We look for the pressure that brings the lattice parameter b of Zr2HfTiO8 (P2) to 5.551 Å, within 0.002 Å, using PBEsol calculations in VASP. We can compute the crystal only at 0, 1.5, 3 and 6 GPa.

We start at 6 GPa and obtain 5.535 Å.

The current value is too low. It is known that pressure usually shortens the lattice parameters, so the search shifts to 3 GPa and finds 5.551 Å.

That is within the tolerance, so the search stops here.